At which share of Cu replaced by Ag does the density of AlNiCu3 (Cm) reach 8.724 g/cm³, within 0.050 g/cm³? Calculations with r2SCAN in VASP 6.6.1 answer this. No settings other than 0, 33.3, 50, 83.3 and 100 % are available for runs.

The first run, at 33.3 %, gives 8.061 g/cm³. Too low. With one run the direction is unknown, so a second run is made at 0 %: 7.697 g/cm³. A linear estimate through the last two results gives about 94 %. Nearest available is 100 %: 8.753 g/cm³. The result is within the tolerance, and the search stops.